**Solution: tuning the density of NaMgAs (P4/nmm) through the biaxial strain in the (001) plane**

The task is to find the biaxial strain in the (001) plane that brings the density of NaMgAs (P4/nmm) to 2.844 g/cm³ within 0.008 g/cm³. I use PET-OMat-S in UPET for each run. Only the following settings can be computed: -2, -1, 0, +1 and +2 %.

My first calculation is at 0 %, and the result is 2.888 g/cm³. So far the value is too high. From physics, stretching a crystal usually lowers its density. I therefore continue with +2 %, and the result is 2.813 g/cm³. From the last two points, a straight line gives roughly +1.2 %. The closest setting I can use is +1 %, and it gives 2.849 g/cm³. That is close enough to the target of 2.844 g/cm³, and I stop.